At which thickness of a film with (11-20) faces does the ionisation energy of GaInAsP (R3m) come to 5.01 eV, within 0.02 eV? Runs with PBE in Quantum ESPRESSO were made to find out. No runs were possible between or beyond the listed settings, which were 4.1, 6.2, 8.3 and 10.3 Å.

The search began at 6.2 Å, which gave 5.12 eV.

Too high so far. One run alone could not show the direction, and a second was made at 8.3 Å, with 5.08 eV.

The right way, but not far enough: a run at 10.3 Å, further along, gave 5.02 eV.

Target met: 5.02 eV at 10.3 Å, after three runs.